## Finding the pressure that gives HfO2 (P2_1/c) the right density

This search looks for the pressure that brings the density of HfO2 (P2_1/c) to 10.69 g/cm³, to within 0.04 g/cm³, using SevenNet-l3i5 in SevenNet. Because runs can only be performed at 0, 3, 6 and 12 GPa, the question comes down to choosing among these settings.

A first calculation at 6 GPa yields 10.31 g/cm³. It is known that pressure raises the density. Since the value found so far is too low, the search shifts accordingly to 12 GPa, where the result is 10.70 g/cm³. That is within the tolerance, so the search ends there, after two runs. Judging by interpolation between the runs, exactly 10.69 g/cm³ lies at around 11.85 GPa.